### Identification of a crystal with a given ionisation energy among single layers that contain chlorine

The aim is to identify, among 10 single layers that contain chlorine, a crystal with an ionisation energy within 0.090 eV of 7.893 eV. The ionisation energy is obtained with PBE in GPAW 26.7.0 for a single candidate at a time. The table below gives, for each candidate, the band gap obtained in earlier calculations.

<table>
<tr><th>candidate</th><th>band gap (eV)</th></tr>
<tr><td>CuAuCl2O4</td><td>0.9</td></tr>
<tr><td>CdCl2</td><td>3.9</td></tr>
<tr><td>In2ICl</td><td>2.0</td></tr>
<tr><td>Cd2Br3Cl</td><td>3.3</td></tr>
<tr><td>MnCl2</td><td>1.8</td></tr>
<tr><td>AgPb4ClO4</td><td>2.9</td></tr>
<tr><td>ZnSiCl6</td><td>3.8</td></tr>
<tr><td>CaZnCl4</td><td>4.1</td></tr>
<tr><td>CaCdCl4</td><td>4.1</td></tr>
<tr><td>MgZnCl4</td><td>4.5</td></tr>
</table>

The selection is guided by a trend found earlier for single layers that contain chlorine: those with a larger band gap tend to have a higher ionisation energy.

1. For ZnSiCl6, the first candidate, the calculation yields 7.341 eV.
2. As the result falls short of the target, the next candidate should have a larger band gap. MgZnCl4, with 4.5 eV, gives 7.952 eV.

The search thus ends with this crystal, whose value matches the target of 7.893 eV within the tolerance.